Finding the shear strain ε_xy that gives ZnS (zinc blende) a chosen band gap

This search looks for the shear strain ε_xy that gives ZnS (zinc blende) a band gap of 2.56 eV, to within 0.01 eV. Each run is an r2SCAN calculation in the unnamed code. Calculations are available only at 0, +0.29, +0.57, +0.86, +1.14, +1.43, +1.71 and +2 %.

A first calculation at +1.71 % yields 2.59 eV. The value is above the target. The direction is not yet known, so a second run follows at +0.57 %. The result is 2.67 eV. A straight line through the last two runs reaches the target at about +2.14 %. The nearest available setting is +2 %. It gives 2.56 eV. The search ends at +2 %. The value there is 2.56 eV, which meets the target.